### Finding a target defect formation energy among point defects in crystals that contain antimony

We are looking for a crystal among 9 point defects in crystals that contain antimony whose defect formation energy is −0.92 eV, give or take 0.20 eV. Each candidate is calculated separately with PBEsol in SIESTA. Earlier calculations give the outward shift of the neighbours for each of the candidates, as listed below.

| candidate | crystal structure | defect | mean outward shift of neighbours (Å) |
|---|---|---|---|
| Li3Sb | Cu3Au type | Li-on-Sb antisite, cell of 32 atoms | 0.28 |
| YNiSb | half-Heusler | Ni-on-Sb antisite, cell of 24 atoms | 0.04 |
| SbP | – | Sb vacancy, sheet, cell of 31 atoms | 0.04 |
| BiSbS3 | C2 | Sb-on-Bi antisite, cell of 30 atoms | −0.03 |
| BiSbTe2Se | – | Bi-on-Se antisite, sheet, cell of 20 atoms | 0.07 |
| SrCuSb | P6_3/mmc | Cu-on-Sb antisite, cell of 24 atoms | −0.12 |
| In5SbP4 | I-4 | In vacancy (next to 4 P), cell of 29 atoms | −0.26 |
| BiSbAs2O10 | P-1 | O vacancy (site 3 of 5), cell of 27 atoms | 0.10 |
| Sb2S3 | – | Sb-on-S antisite (3-fold site), sheet, cell of 30 atoms | −0.03 |

Among point defects in crystals that contain antimony, a larger outward shift of the neighbours mostly goes with a lower defect formation energy, according to earlier results. That helps us decide which candidate to try.

Our first candidate, the In vacancy in In5SbP4, gives a defect formation energy of 4.07 eV. That is too high, so we move to a crystal with a larger outward shift of the neighbours: the O vacancy in BiSbAs2O10, at 0.10 Å. It gives 0.36 eV. A linear estimate from the last two results points to an outward shift of the neighbours of roughly 0.22 Å. The closest candidate left is the Li-on-Sb antisite in Li3Sb, at 0.28 Å, which gives −1.05 eV. Its value is close enough to −0.92 eV, which makes it the crystal we wanted. The search took three runs.